This page tracks a search: what strain along [0001] under uniaxial stress brings the density of MgZnSe2 (R-3m) to 5.362 g/cm³, to within 0.005 g/cm³? The calculations use PBEsol in Quantum ESPRESSO. The workflow accepts only -3.6, -2.4, -1.2 and 0 % as settings, so the answer has to come from this list.

We begin with 0 %, which gives 5.325 g/cm³. So far the result is too low. We know that stretching a crystal usually lowers its density, so the next run uses −2.4 % and gives 5.393 g/cm³. From the last two runs, a linear estimate gives about −1.3 %. The nearest setting we can use is −1.2 %, and it gives 5.360 g/cm³. The result falls within the tolerance, and we stop after three runs.